Here the volume per atom of MgCl2 (CdI2 type) should come out at 22.13 Å³, within 0.02 Å³. The unknown is the biaxial strain in the (0001) plane. We search for it with r2SCAN+D3(BJ) runs in GPAW 26.7.0. The available settings are 0, +0.5, +1 and +1.5 %. No others can be run.

To begin, we take +1.5 %. This yields 22.29 Å³. The current value is too high. It is known that stretching a crystal usually gives it more volume. This points towards +0.5 %, which gives 21.99 Å³. On a straight line through the last two results, the target lies at about +0.97 %. At +1 %, the nearest available setting, we get 22.14 Å³. That lies within the tolerance. The search is complete after three runs.